Using Quantum ESPRESSO and PBEsol, a series of runs was performed on NaLiNb2O6 (R3) to locate the pressure at which its mean nearest-neighbour distance equals 1.9460 Å within 0.0010 Å. Results can be obtained at 0, 2, 4 and 8 GPa, but not at intermediate or further settings.

A first calculation at 2 GPa gives a value of 1.9532 Å. The result up to this point is too high. Given that pressure usually brings the atoms closer together, the setting 8 GPa is taken next, and it gives 1.9343 Å. According to a straight line through the last two values, the target should be met at roughly 4.3 GPa. The run at 4 GPa, the nearest setting available, gives 1.9463 Å. This value meets the target within the tolerance, and the search is therefore complete.